Runs with LDA in VASP were made to find the biaxial strain in the (0001) plane at which ZrTe2 (CdI2 type) had a Fermi velocity of 5.53 ×10⁵ m/s, within 0.02 ×10⁵ m/s. Before these calculations, the structures had been relaxed with PBE+D3(BJ). Only the settings -0.5, 0, +0.5 and +1 % were available for the runs.

Starting at 0 %, the calculated value was 5.43 ×10⁵ m/s. Being too low, the first result alone did not indicate which way to move. A second run at +1 % gave 5.20 ×10⁵ m/s. From the last two runs, a linear estimate placed the target near −0.43 %. The nearest available setting, −0.5 %, gave 5.52 ×10⁵ m/s. This value was accepted as within the tolerance, which ended the search.